### Finding a crystal with a chosen density among crystals of two elements

The task is to find, among 14 crystals of two elements, one whose density is 7.94 g/cm³ to within 0.30 g/cm³. Each candidate is calculated in turn with PBE in VASP. To guide the search, we use the mean atomic mass of each candidate, which is already available:

| candidate | structure | mean atomic mass (u) |
|---|---|---|
| FeSn2 | P4/mmm | 97.75 |
| TiAl5 | C2/m | 30.46 |
| Al2In | Immm | 56.26 |
| SnO2 | I-4 | 50.24 |
| TaMo2 | I4/mmm | 124.28 |
| Nb3B4 | Immm | 45.99 |
| TiMo | Pmm2 | 71.91 |
| CaCu2 | I4/mmm | 55.72 |
| TiNi | WC type | 53.28 |
| In3Pd5 | Pbam | 109.57 |
| Si2Sn | P3m1 | 58.29 |
| FeGe2 | P4/mmm | 67.03 |
| La2Sb | I4/mmm | 133.19 |
| Ba2Pb | Pnma | 160.62 |

Earlier calculations on crystals of two elements show that the density mostly increases with the mean atomic mass. This rule, which we apply only to crystals of two elements, guides the choice. For the first candidate, CaCu2, we obtain a density of 4.98 g/cm³. The value falls short, which points to a crystal with a higher mean atomic mass. For FeSn2 (mean atomic mass 97.75 u) the calculation yields 7.85 g/cm³. Since this crystal meets the target, the search is finished after two runs.